# A search through crystals that contain tungsten for a wanted transverse speed of sound

Which of 10 crystals that contain tungsten has a transverse speed of sound of 2.40 km/s, within 0.09 km/s? To answer this, the transverse speed of sound was calculated one candidate at a time using r2SCAN in VASP 6.6.1. For each of the candidates, the mean nearest-neighbour distance had already been calculated previously, and the values are listed below.

```
candidate	mean nearest-neighbour distance (Å)
WGe2 (I4/mmm)	2.672
WO3 (ReO3 type)	1.899
TaW (CsCl type)	2.797
Au7W (Fm-3m)	2.906
WSe3 (ReO3 type)	2.453
Ba2WMoO6 (Fm-3m)	2.168
WS2O (P4/mmm)	2.118
NbW (Fd-3m)	2.793
W2S5O (I4/mmm)	2.177
Au4W (I4/m)	2.831
```

The choice of candidates was guided by earlier results for crystals that contain tungsten, which show that those with a larger mean nearest-neighbour distance mostly have a lower transverse speed of sound. Starting with WO3, the transverse speed of sound comes out as 4.41 km/s. Since the result is too high, I chose a crystal with a larger mean nearest-neighbour distance next, namely WSe3 (2.453 Å), and it gives 2.38 km/s. Since this result lies within the tolerance, this crystal is the one being looked for, and the search was complete after two runs.